### Finding the pressure that gives RuO4 (C2/c) its target lattice parameter c

At which pressure does the lattice parameter c of RuO4 (C2/c) hit 8.2857 Å, within 0.0500 Å? We find out by running rev-vdW-DF2 calculations in VASP 6.6.1. The choice is restricted to the settings we can actually run, which are 0, 1.5, 3 and 6 GPa.

We start at 0 GPa and get 8.4075 Å. So far the result is too high. We know that pressure usually shortens the lattice parameters, so that points to 3 GPa as the next setting. It gives 8.0179 Å. From the last two runs, a linear estimate lands at about 0.9 GPa. The closest setting we can use is 1.5 GPa. Result: 8.1659 Å. The search ends without a match. 0 GPa and 1.5 GPa are neighbouring settings whose results bracket 8.2857 Å, yet both miss the tolerance. Best available: 1.5 GPa, with 8.1659 Å. Interpolating linearly between them gives about 0.8 GPa.